Using PBEsol in VASP 6.6.1, we look for the share of Mo replaced by Mn that brings the lattice parameter c of MoC (WC type) to 2.7476 Å, within 0.0030 Å. We can run calculations at 0, 5.56, 12.5 and 25 % and at no other settings.

Starting at 12.5 %, the result is 2.7791 Å.

That is too high, and a single run does not show which way to go, so a second run is made at 5.56 %. It gives 2.7954 Å.

A straight line through the last two runs reaches the target at about 25.9 %. The nearest available setting is 25 %, which gives 2.7491 Å.

This meets the target of 2.7476 Å within the tolerance, so no further runs are needed.